We ask what biaxial strain in its plane brings the effective hole mass of Bi2S3 (single layer) to 0.959 mₑ, allowing a deviation of 0.020 mₑ. The answer is sought through calculations with PBEsol in VASP 6.6.1. At our disposal are runs at the settings -2, -1, 0, +1 and +2 % and at no others, and it is within this set that the answer has to be found.

The first run, at 0 %, gives 0.907 mₑ. The value so far lies below the target, but one run alone does not reveal the direction in which to move, so a second is made at -2 %, giving 0.448 mₑ. This moved away from the target, so we turn to the other side and try +2 %, which gives 1.013 mₑ. The results at 0 % and +2 % enclose the target, and the run at +1 %, between these settings, gives 0.968 mₑ. That is close enough to 0.959 mₑ, so no further run is needed.